This search finds the biaxial strain in the (0001) plane that brings the density of Si4GeC5 (R3m) to 3.63 g/cm³, with a tolerance of 0.01 g/cm³. All runs were done with GFN1-xTB in tblite 0.8.0. For this question, the choice is limited to -1.5, 0, +1.5 and +3 %, since those are the only settings at which runs are possible.

We start at 0 %. This gives 3.54 g/cm³. The current value is too low, and stretching a crystal usually lowers its density. This points to -1.5 % as the next setting. The run gives 3.63 g/cm³. This falls inside the tolerance, so no further runs are needed. In total the search took two runs.